The mean nearest-neighbour distance of MgO (rock salt) was to be brought to 2.1171 Å, within 0.0020 Å, by choosing the strain along [111] under uniaxial stress. Each run used PET-MAD-S 1.6 in UPET. Runs were possible only at -3, -1.5, 0, +1.5 and +3 %.

The first run, at 0 %, gave 2.1012 Å. It is known that stretching a crystal usually moves its atoms apart. Because the current value was too low, +1.5 % was chosen next. It gave 2.1093 Å. The last two results, joined by a straight line, pointed to about +2.9 %. The nearest setting was +3 %, which gave 2.1179 Å. That met the target of 2.1171 Å within the tolerance, which closed the search.